This search looks for the biaxial strain in the (001) plane at which the isotopically pure lattice thermal conductivity at 300 K of LiZnAs (half-Heusler) comes to 10.1 W/(m K), within 0.1 W/(m K), using PET-OMat-S+D3(BJ) in UPET. For this question, the workflow performs runs at -3, -2, -1 and 0 % and at no intermediate setting.

The first run, at 0 %, gives 8.3 W/(m K).

Because the first run already sits at an extreme setting and its value is too low, the search can only move in one direction. The next run takes −1 % and yields 9.4 W/(m K).

From a linear estimate on the last two points, the target lies at about −1.6 %. The run at the nearest setting, −2 %, gives 10.1 W/(m K).

The result matches the target of 10.1 W/(m K) within the tolerance, and the search stops after three runs.